Among 12 crystals of three elements, one is to be found whose minimum direct gap equals 2.6 eV within a tolerance of 0.2 eV. The candidates are calculated one after another, with rev-vdW-DF2 in CP2K.

For all candidates, the mean atomic mass is known in advance. The values are as follows.

```
candidate         structure  mean atomic mass (u)
Sn2Se3S                  Pm                  84.4
ZrHfSe4                C2/m                  97.6
HfSnS4                 P3m1                  70.9
CsBiF4                 R-3m                  69.6
GaAlN2                 R-3m                  31.2
KNbO3      cubic perovskite                  36.0
Li2CO3                 C2/c                  12.3
PtSO                    R3m                  81.0
GaAuCl4                C2/m                  68.1
InAlSb2               P-4m2                  96.3
Ba2GeO4              I4/mmm                  58.8
Hf3PbO8                Immm                  72.6
```

Earlier results for crystals of three elements show that those with a higher mean atomic mass mostly have a smaller minimum direct gap. This is used to guide the choice of the next candidate. The first candidate chosen is KNbO3. Its minimum direct gap is calculated as 2.1 eV. The value lies below the target. A candidate with a lower mean atomic mass is therefore needed, and GaAlN2, with 31.2 u, is calculated, giving 2.5 eV. The search is concluded here, as this crystal gives the required value.